Using PBEsol in the unnamed code, I went through 11 crystals of space group I-42d one at a time to find one with a minimum direct gap of 3.2 eV, allowing 0.1 eV. The formation energy of each candidate was already known from earlier calculations:

| candidate | formation energy (eV/atom) |
|---|---|
| CuBS2 | −0.429 |
| InAlN2 | −0.706 |
| NaAlTe2 | −0.629 |
| Lu2SnTe | −0.328 |
| LiAlSe2 | −1.060 |
| CuBSe2 | −0.131 |
| BeGeN2 | −0.735 |
| Mg2TeSe | −1.011 |
| LiInS2 | −0.956 |
| MgZnS2 | −1.115 |
| SiS2 | −0.670 |

Among crystals of space group I-42d, earlier results showed formation energy and minimum direct gap mostly moving in opposite directions: a higher formation energy usually meant a smaller minimum direct gap. This guided the choice.

1. I started with SiS2, which gave 3.0 eV.
2. Too low, so I moved to a lower formation energy and tried BeGeN2, whose formation energy is −0.735 eV/atom. The result was 3.2 eV.

With this crystal inside the tolerance, the search was complete after two runs.